The aim of this series of runs is to find the biaxial strain in the (10-10) plane at which the volume per atom of TiNbCrN3 (P3m1) reaches 9.60 Å³, within 0.01 Å³. Each run is a PBEsol calculation in Quantum ESPRESSO. Calculations in this data set can be run only at 0, +0.75, +1.5 and +2.25 %, and no intermediate settings are available.

Starting at 0 %, the value obtained is 9.42 Å³. The result up to here was too low. Given that stretching a crystal usually gives it more volume, the appropriate next setting was +1.5 %, and it gave 9.60 Å³. This meets the target of 9.60 Å³ within the tolerance, and the search stopped after two runs in total.